The task is to find a crystal with a formation energy of -0.708 eV/atom among 8 crystals of space group I4/mmm that contain platinum. A result within 0.030 eV/atom counts. We run optB86b-vdW in VASP, one candidate at a time. Earlier calculations give the volume per atom of each candidate. They are listed below.

```
candidate  volume per atom (Å³)
Pt3Re                      15.1
Pt2Si                      15.6
Pt2Mo                      15.5
MnCo5Pt2                   12.1
Pt2W                       15.6
NbPt2                      16.2
Pt3Mo                      15.2
TaPt2                      16.2
```

We can use a trend seen in crystals of space group I4/mmm that contain platinum. Those with a larger volume per atom mostly have a lower formation energy. The first candidate is Pt3Re. Its formation energy comes out at -0.049 eV/atom. Too high, so the next pick has a larger volume per atom. That is NbPt2, at 16.2 Å³, and it comes out at -0.692 eV/atom. This crystal is the one we were looking for.